The aim is to find the strain along [100] under uniaxial stress that brings the transverse strain of Au3PdSn4 (P2/m) to 0.66 %, within 0.07 %. We answer this with PET-OMat-S in UPET. The available settings are limited to -2, -1, +1 and +2 %.

Our starting point is +2 %, with a result of -0.70 %. We know that a crystal that is stretched in one direction usually shrinks across it. As the present value is too low, the search continues with -1 % and obtains 0.34 %. From a straight line through the two most recent runs, the target lies at roughly -1.9 %. At -2 %, the closest available setting, we find 0.69 %. This satisfies the tolerance, and the search concludes.